**A crystal with a chosen maximum zone-centre phonon frequency without LO shift among crystals of space group P4mm**

The task is to find which of 8 crystals of space group P4mm has a maximum zone-centre phonon frequency without LO shift of 214.3 cm⁻¹, within 20.0 cm⁻¹. The maximum zone-centre phonon frequency without LO shift is calculated for one candidate at a time, with MACE-MPA-0 in MACE 0.3.16.

The mean atomic mass needs no calculation here. The known values are listed below.

| candidate | mean atomic mass (u) |
|---|---|
| Hf3CrC2N2 | 79.9 |
| Fe2Ni3Pt3 | 109.1 |
| Pb2TeSe | 155.2 |
| TiAlCoNi | 48.1 |
| TaAl3Ag2 | 79.6 |
| TiCuRuW | 99.1 |
| WSeO6 | 44.9 |
| Ti2SnPbO6 | 51.8 |

Among crystals of space group P4mm, a higher mean atomic mass mostly goes with a lower maximum zone-centre phonon frequency without LO shift. Earlier results show this. The choice of candidate follows from it.

A first calculation for Pb2TeSe gives 99.7 cm⁻¹. The result is below the target. So a crystal with a lower mean atomic mass comes next: TiCuRuW, at 99.1 u. It yields 224.1 cm⁻¹. The match is found. The search ends here, after two runs.